At which pressure does the lattice parameter a of Li3Ag3AsP (P3m1) reach 4.215 Å, within 0.010 Å? Calculations with PBEsol in the unnamed code answer this. Calculations are available only at the following settings: 0, 5, 10 and 20 GPa.

Starting at 0 GPa, the run gives 4.387 Å. So far the result is too high. It is known that pressure usually shortens the lattice parameters. The search therefore continues with 10 GPa and obtains 4.214 Å. The search is complete, since the result now meets the target of 4.215 Å within the tolerance. It used two runs. An interpolation between the runs gives about 9.94 GPa for exactly 4.215 Å.